For Co5Re3 (Pmm2), we search for the biaxial strain in the (010) plane that brings the mean nearest-neighbour distance to 2.437 Å, within 0.004 Å. Each run uses PBEsol in VASP. Only the settings -2.4, -1.2, 0, +1.2 and +2.4 % are available for a run, and the search stays within them.

Starting at 0 %, we find 2.490 Å. At this point the value is too high. The next run uses −2.4 %, because stretching a crystal usually moves its atoms apart, and it gives 2.436 Å. The result falls within the tolerance, which completes the search.